We want to find the biaxial strain in the (0001) plane at which ScGaInN3 (P3m1) has a minimum direct gap of 1.600 eV, give or take 0.009 eV. To get there, we run PBEsol in Quantum ESPRESSO 7.5. Keep in mind that the choices are 0, +0.75, +1.5 and +2.25 %. We can't do a run at any other setting.

The first run, at 0 %, gives 1.786 eV. Too high on the first try, and that was at the end of the range, so there is nothing further in that direction. We go to +1.5 %, which comes out at 1.697 eV. The last step went the right way but not far enough, so we go further, to +2.25 %. That gives 1.603 eV. That lands inside the tolerance around the target of 1.600 eV, so we stop.